The aim here is to find the pressure at which ZrGeO4 (I-4m2) attains an effective hole mass of 5.4 mₑ, to within 0.1 mₑ. The effective hole mass is computed with PBE in Quantum ESPRESSO. Calculations are available only at the following settings: 0, 2, 4, 6 and 8 GPa.

The search opens with a run at 6 GPa, which gives 4.6 mₑ.

That falls short of the target. To learn which way the value moves, a second run is made at 8 GPa, yielding 4.4 mₑ.

The last two runs, joined by a straight line, point to roughly −2.0 GPa. At 0 GPa, the closest setting available, the value is 5.4 mₑ.

With the result now inside the tolerance, the search ends. It required three runs in all.